# Which strain along [010] under uniaxial stress gives FeCoNiPt (Pmmm) the mean nearest-neighbour distance we want

At what strain along [010] under uniaxial stress does the mean nearest-neighbour distance of FeCoNiPt (Pmmm) come to 2.5639 Å (within 0.0010 Å)? To find out, we ran PET-OMat-S calculations in UPET 0.3.1. Only a fixed set of settings is available for runs, namely -2, -1, 0, +1 and +2 %.

Starting at 0 %, we get 2.5710 Å.

So far the result is too high. The physics helps here: stretching a crystal usually moves its atoms apart. Following that, we go to -2 %, which gives 2.5577 Å.

The last two runs, joined by a straight line, point to about -1.1 %. So we take -1 %, the closest available setting, which gives 2.5642 Å.

This is close enough to the target of 2.5639 Å, which ends the search after three runs.